### Finding the biaxial strain in its plane that gives HgPbSe2 (single layer) a chosen mean nearest-neighbour distance

Suppose we want the mean nearest-neighbour distance of HgPbSe2 (single layer) to be 2.7014 Å, within 0.0020 Å. At which biaxial strain in its plane does this happen? We find out through calculations with r2SCAN, run in VASP. Only -1.5, -0.75, 0, +0.75 and +1.5 % are available as settings for the runs, and any answer must be chosen from among them.

To get started, we calculate at 0 % and obtain 2.7085 Å.

With a value that is too high, we can use what physics tells us to pick the next setting. In this case stretching a crystal usually moves its atoms apart, which points toward -1.5 %, and that setting gives 2.6941 Å.

The last two runs define a straight line that crosses the target at around -0.74 %. At -0.75 %, the closest setting to that, the result is 2.7012 Å.

That result is close enough to the target, 2.7014 Å, and the search ends after three runs.

It helps to see the runs side by side, so the table that follows collects them in the order we ran them.

```
strain (%)  mean nearest-neighbour distance (Å)
0                                        2.7085
-1.5                                     2.6941
-0.75                                    2.7012
```